For Rb4PdPtC4 (P-3m1), the biaxial strain in the (0001) plane is sought at which the density comes to 4.59 g/cm³, within 0.03 g/cm³. Each run is a calculation with PBEsol in VASP. The set of settings at which calculations were possible is limited to -3, -1.5, 0, +1.5 and +3 %.

Calculated at 0 %, the value is 4.46 g/cm³.

The value obtained so far is too low. Since stretching a crystal usually lowers its density, the next run uses -3 %, which gives 4.73 g/cm³.

On a linear estimate from the last two points, the target should be reached at roughly -1.4 %. At -1.5 %, the nearest setting available, the calculation gives 4.59 g/cm³.

With this result inside the tolerance, the search is complete after three runs.

All of the calculations mentioned in the preceding paragraphs are summarised below in chronological order.

| strain (%) | density (g/cm³) |
|---|---|
| 0 | 4.46 |
| -3 | 4.73 |
| -1.5 | 4.59 |